Here the goal is a volume per atom of 14.044 Å³ for ScIn2Cu3O6 (C2/m), to within 0.020 Å³, by adjusting the biaxial strain in the (001) plane. I did the calculations with PET-OMat-S in UPET. The only settings I can do runs at are -0.8, 0, +0.8 and +1.6 %.

My first run was at 0 %, which gives 13.879 Å³.

The current value is too low. I went to +0.8 % because stretching a crystal usually gives it more volume, and that run returned 14.032 Å³. This is close enough to 14.044 Å³, so no further runs were needed.